Memo: strain along [0001] under uniaxial stress needed to reach a target transverse strain for B2SbAs (R3m)

This memo reports a search for the strain along [0001] under uniaxial stress at which B2SbAs (R3m) has a transverse strain of 0.14 %, to within 0.03 %. All runs use PBEsol in GPAW 26.7.0. Only the following settings can be checked: -2, -1, +1 and +2 %.

At +1 %, the starting point, the result is -0.12 %.

Current result: too low. It is known that a crystal that is stretched in one direction usually shrinks across it. That points to -1 %, which gives 0.13 %. The result meets the target (0.14 %) within tolerance. Search complete.